The task is to find the biaxial strain in the (100) plane at which ZrTiW2Si4 (Pmm2) has a volume per atom of 15.90 Å³, to within 0.01 Å³. The calculations use PBE in CP2K 2026.2. Our choice is restricted to -0.5, 0, +0.5 and +1 %, because these are the only settings at which a run can be done.

The starting run at +1 % comes out at 15.98 Å³. At this point the value is too high. Recall that stretching a crystal usually gives it more volume. Following this, we move to 0 %, which gives 15.82 Å³. From the last two runs, a straight line suggests +0.50 %. We take the nearest available setting, +0.5 %, and obtain 15.90 Å³. This is close enough to 15.90 Å³, so the search is complete after three runs.

The table below lists every run described above, in the order in which it was made.

```
strain (%),volume per atom (Å³)
1,15.98
0,15.82
0.5,15.90
```